Targeting a given minimum direct gap within crystals of space group P3m1

The question is which of 15 crystals of space group P3m1 has a minimum direct gap of 2.5 eV, within 0.1 eV. The minimum direct gap is calculated with LDA in CP2K, one candidate at a time. Before these calculations, the geometries were relaxed with PBE.

Known values of mean atomic mass for the candidates are as follows.

```
candidate	mean atomic mass (u)
AlGaBP3	33.4
Zr3Si5C8	31.9
AlBN2	16.5
Ga3InN4	47.5
MgZnCdO3	41.7
YAl2BN4	26.2
Cd3SeS2	80.1
ZnCdSeS	72.2
YGaAs2	77.1
ScAl2BN4	20.7
AlGaBN3	24.9
MgZn2CdO4	41.4
Mg2CdAsP	53.4
ZnCdHgS3	79.1
SiPbC2	64.8
```

For crystals of space group P3m1, earlier results link a higher mean atomic mass with a smaller minimum direct gap in most cases, which indicates where to look next.

1. Calculation starts with YGaAs2, whose minimum direct gap comes out at 0.3 eV.
2. With the result below the target, the search moves to a lower mean atomic mass and takes MgZn2CdO4 (41.4 u), which gives 0.3 eV.
3. The value is too low, which points to a lower mean atomic mass. The next candidate, AlBN2 at 16.5 u, gives 5.1 eV.
4. Joining the last two points by a straight line gives about 30.0 u as the mean atomic mass for the target. Among those left, Zr3Si5C8 at 31.9 u is nearest, with a result of 0.8 eV.
5. A linear estimate from the last two results places the target near a mean atomic mass of 25.8 u. The closest remaining candidate is YAl2BN4 (26.2 u), which yields 2.0 eV.
6. Following a straight line through the two latest results, the target lies at a mean atomic mass near 23.8 u, so AlGaBN3 (24.9 u), the nearest remaining candidate, is tried and gives 3.2 eV.

At this point the search is closed without a result. Its guiding rule and the values obtained so far require mean atomic mass between 24.9 u and 26.2 u. The untried candidates all lie outside this window. The nearest computed value was YAl2BN4's, at 2.0 eV.